At which pressure does the mean nearest-neighbour distance of AlBAs2 (R3m) reach 2.1658 Å, within 0.0050 Å? We answer this with TPSS calculations in VASP. We can only run the calculation at the following settings: 0, 5, 10, 15 and 20 GPa.

We start at 0 GPa and obtain 2.1958 Å. The value so far is too high. Since pressure usually brings the atoms closer together, the next run uses 10 GPa, which gives 2.1355 Å.

Fitting a straight line through the last two results gives about 5.0 GPa. The next run is at 5 GPa, as close as we can get, and it gives 2.1628 Å. Since this lies within the tolerance, we stop here.